The question considered here is which share of Ti replaced by Ga brings the lattice parameter a of Ti (hcp) to 2.9534 Å, to within 0.0010 Å. It is answered by calculations in tblite 0.8.0 with GFN1-xTB. Runs were possible at 0, 2.08, 3.12 and 5.56 % only, and the discussion below is confined to these settings.

As a starting point, the calculation at 5.56 % gives 2.9288 Å. An extreme setting was chosen for the first run, and the result falls short of the target. Consequently the search is confined to one side of the range. The next run, at 2.08 %, returns 2.9446 Å.

Linear estimation from the two latest runs suggests a setting of about 0.1 %. The nearest available choice, 0 %, is calculated next and yields 2.9536 Å. This lies within the tolerance, and the search therefore ends after three runs.